## Tuning the mean nearest-neighbour distance of MgZnAl4O8 (F-43m) by biaxial strain in the (001) plane

Target: a mean nearest-neighbour distance of 1.906 Å for MgZnAl4O8 (F-43m), within 0.001 Å. Calculations with rigid-ion Morse in LAMMPS search over biaxial strain in the (001) plane. The search is limited to runs at 0, +0.75, +1.5 and +2.25 %.

The search starts at 0 % and gets 1.915 Å. The first run used the extreme setting and gave a value that is too high, so only settings on one side remain. The next is +1.5 %, which gives 1.898 Å. The last two runs, joined by a straight line, point to about +0.79 %. +0.75 % is the closest available and gives 1.906 Å. This is within tolerance of the target, 1.906 Å, and the search ends after three runs.